Crystals that contain iron screened for net spin moment per atom

Among 12 crystals that contain iron, I searched for one with a net spin moment per atom of 0.488 μB, within 0.070 μB. The calculations used r2SCAN in GPAW, one candidate per run. From earlier calculations we have the density of states near the Fermi level for each candidate:

| candidate | structure | DOS within 0.2 eV of the Fermi level (states/eV per atom) |
|---|---|---|
| FeO | rock salt | 0.6 |
| MnFeAs | P-62m | 0.4 |
| GaFe5 | Cmmm | 0.5 |
| SrTiFe2O6 | P4/mmm | 0.4 |
| CaFeSbF | P4/nmm | 0.5 |
| Fe3Co2Pt | P-3m1 | 0.9 |
| Ba2NbFeO6 | P4/mmm | 0.1 |
| Fe3SO6 | R3 | 0.5 |
| Fe2CoGe | F-43m | 0.7 |
| Fe2MoB4 | Immm | 0.5 |
| FePt3 | Cu3Au type | 0.7 |
| FeRu | CsCl type | 1.1 |

The choice was guided by earlier results for crystals that contain iron. In those, a higher density of states near the Fermi level mostly came with a larger net spin moment per atom.

The first candidate is MnFeAs. Its net spin moment per atom comes out as 1.601 μB. Too high, so I picked Ba2NbFeO6, whose density of states near the Fermi level is lower at 0.1 states/eV per atom. Its result is 0.475 μB. So this is the crystal that meets 0.488 μB.